Matching a wanted longitudinal speed of sound within a set of crystals of space group C2/m that contain nitrogen

The task is to find a crystal with a longitudinal speed of sound of 6.3 km/s, within 0.1 km/s. There are 11 crystals of space group C2/m that contain nitrogen to choose from. We calculate them one by one with PET-MAD-S 1.6 in UPET 0.3.1. For each candidate we already know the mean atomic mass:

| candidate | mean atomic mass (u) |
|---|---|
| TaMo5N6 | 62 |
| CaMg2AsN | 36 |
| ZrNb3N4 | 53 |
| Ca3Zr2HfN6 | 47 |
| Hf3CN2 | 96 |
| YScInN3 | 48 |
| Zr2HfN3 | 67 |
| Ti3CN2 | 31 |
| HfNb3N4 | 64 |
| La2SeNF | 78 |
| HfNb2N3 | 68 |

We choose the next candidate with a rule from earlier results. For crystals of space group C2/m that contain nitrogen, the longitudinal speed of sound is mostly lower when the mean atomic mass is higher. We start with Ca3Zr2HfN6. The result is 7.6 km/s. This is too high. So we pick a crystal with a higher mean atomic mass: HfNb3N4, with 64 u. It gives 7.4 km/s. The value is above the target. Next comes La2SeNF, whose mean atomic mass is higher at 78 u. The result is 4.1 km/s. The straight line through the last two results reaches the target at a mean atomic mass of about 69 u, and HfNb2N3 (68 u) is closest among those left. It gives 6.3 km/s. This is the crystal we want. It took four runs to find it.